**Screening crystals that contain manganese for a target density**

Which of 12 crystals that contain manganese has a density of 11.715 g/cm³, within 0.200 g/cm³? To find out, we calculate the density of one candidate after another with PET-OMat-S in UPET 0.3.1. The mean atomic mass of each candidate is already known and is listed in the following table.

| candidate | structure | mean atomic mass (u) |
|---|---|---|
| Mg2MnSe3 | Immm | 57 |
| MnMoP2 | P-3m1 | 53 |
| MnCo | Pmmn | 57 |
| Mn2CuIr | Pmmm | 91 |
| Mn2Fe2Ni3Pt | Amm2 | 74 |
| MnNi2Pd | Pmmm | 70 |
| Mn2NiAu | P4/mmm | 91 |
| MnFe2Ni6Pd3 | Pm | 70 |
| MnSn | P4/mmm | 87 |
| Mn2AlBi | Pmn2_1 | 86 |
| MnFe3Ni2Pd2 | P4mm | 69 |
| MnFe2Ni9 | P-3m1 | 58 |

For crystals that contain manganese, previous results indicate that the density is mostly higher where the mean atomic mass is higher. This trend is used to choose candidates. The search begins with MnSn. Its calculated density is 7.692 g/cm³. That is below the target, so we choose Mn2CuIr, whose mean atomic mass of 91 u is higher. It gives 11.820 g/cm³. It matches the target of 11.715 g/cm³ within the tolerance, and the search stops after two runs.